The task: find the share of Ni replaced by Cu at which LaNi5 (P6/mmm) has a mean nearest-neighbour distance of 2.489 Å, give or take 0.003 Å. Each trial is an LDA calculation run in CP2K. The available settings are limited to 0, 40, 60, 80 and 100 %.

We start at 60 %. The result is 2.495 Å. We are above the target and need a second point to find the direction. At 40 %, the result is 2.488 Å.

We are within the tolerance now, and the search stops. Interpolated between the calculated points, the exact value of 2.489 Å falls near 42.9 %.